We sought the biaxial strain in the (010) plane at which the density of V2WMoS8 (Pmm2) reaches 5.510 g/cm³, within 0.030 g/cm³, using PBE+D3(BJ) calculations in GPAW. Runs are available at -3, -1.5, 0, +1.5 and +3 % and at no other settings.

The initial setting of −1.5 % results in 5.373 g/cm³. The current value is too low. As stretching a crystal usually lowers its density, the appropriate next setting is −3 %, and this yields 5.519 g/cm³.

As this falls within the tolerance, the search stops, having taken two runs in total. An interpolation of the results places the exact target of 5.510 g/cm³ at about −2.91 %.